The question addressed by these PBEsol calculations in VASP is at which biaxial strain in the (001) plane the band gap of CeO2 (fluorite) equals 1.857 eV, within a tolerance of 0.008 eV. Runs can be performed at 0, +0.75, +1.5 and +2.25 %, and at no settings in between.

We start at +0.75 %, where the calculation yields 1.914 eV.

To learn which way the value moves, a second run is made at +2.25 %, since the result so far is too high. This run gives 1.802 eV.

A straight line through the last two runs reaches the target at about +1.51 %. The nearest available setting is +1.5 %, which gives 1.861 eV.

The value is close enough to the target, and the search ends after three runs.